The question is which of 9 crystals of three elements has a minimum direct gap of 3.28 eV, within 0.10 eV. We calculate the minimum direct gap for one candidate at a time, with LDA in Quantum ESPRESSO 7.5. The table below lists the mean nearest-neighbour distance of each candidate, known from earlier calculations.

\begin{tabular}{lrr}
\hline
candidate & structure & mean nearest-neighbour distance (Å) \\
\hline
NaBeP & P6\_3/mmc & 2.3930 \\
Si5GeN8 & Pm & 1.7306 \\
CaSnO2 & P4mm & 2.1705 \\
LaTaO4 & P-4m2 & 2.1496 \\
YNbO4 & C2/c & 1.9449 \\
Ga3AsP2 & I-4m2 & 2.3542 \\
MoSeS & R3m & 2.4228 \\
YInN2 & P3m1 & 2.1639 \\
TiSi2O6 & C222 & 1.6242 \\
\hline
\end{tabular}

The choice is guided by earlier results for crystals of three elements. In those, crystals with a larger mean nearest-neighbour distance mostly show a smaller minimum direct gap. Run 1: CaSnO2, which gives 1.80 eV. That is too low, so a crystal with a smaller mean nearest-neighbour distance is next: YNbO4, with a mean nearest-neighbour distance of 1.9449 Å. It gives 3.69 eV. Too high. The next candidate should have a larger mean nearest-neighbour distance, so we take LaTaO4, whose mean nearest-neighbour distance is 2.1496 Å. Result: 2.39 eV. The search ran for three runs and did not find the wanted crystal. Both the rule that steered it and the results so far call for a mean nearest-neighbour distance between 1.9449 Å and 2.1496 Å. The list of untried candidates contains no crystal with a mean nearest-neighbour distance in that range. The closest result was that of YNbO4, 3.69 eV.